**Search among crystals of three elements for a wanted effective hole mass**

The question was which of 11 crystals of three elements would give an effective hole mass of 1.24 mₑ, with a tolerance of 0.10 mₑ. Candidates were calculated one after the other with r2SCAN in Quantum ESPRESSO. The crystal structures had been relaxed beforehand with PBEsol. Before the search began, we collected the band gap of each candidate from earlier calculations, as shown in the table.

| candidate | structure | band gap (eV) |
|---|---|---|
| CsCuS2 | Cmcm | 1.1 |
| BaPO3 | P2_1/c | 5.8 |
| HfPtSi | half-Heusler | 1.6 |
| TaAlC2 | P6_3mc | 0.8 |
| Cs2Pt3S4 | Fmmm | 1.8 |
| LiNbO3 | R-3 | 4.4 |
| Na2CrO4 | Cmcm | 3.2 |
| NaIO3 | P2_13 | 4.2 |
| ZrTiO4 | Pmma | 2.6 |
| Y4N3F3 | C2 | 2.0 |
| ZnCd2S3 | P3m1 | 1.6 |

Among crystals of three elements, earlier results indicated that the effective hole mass was mostly larger where the band gap was larger. The search was guided by this.

First, HfPtSi was calculated, giving an effective hole mass of 0.42 mₑ.

The value fell short of the target, so the search turned to a crystal with a larger band gap, ZrTiO4 at 2.6 eV. The result was 1.80 mₑ.

The last two results, joined by a straight line, suggested a band gap of about 2.2 eV. The next run was therefore for Y4N3F3, at 2.0 eV, and gave 2.32 mₑ.

Against expectation from the rule of thumb, the value for Y4N3F3 moved away from the target, so other factors besides band gap played a part. The search was continued. Because the last result was too high, Cs2Pt3S4, with a smaller band gap of 1.8 eV, was calculated next and gave 1.21 mₑ.

With this result close enough to 1.24 mₑ, the search among the crystals was complete.